**Setting the uniaxial strain along z to obtain a given pressure for InP (zinc blende)**

Calculations with r2SCAN in the unnamed code locate the uniaxial strain along z at which the pressure of InP (zinc blende) comes to -0.33 GPa, accepting a deviation of 0.08 GPa. We compute this quantity only at +0.5, +1, +1.5, +2, +2.5 and +3 %.

We start at +2 % and obtain -1.30 GPa.

With the current value too low, we turn to +0.5 %, because stretching a crystal lowers the pressure in it. This run yields -0.34 GPa.

With this value inside the tolerance around the target of -0.33 GPa, the search concludes.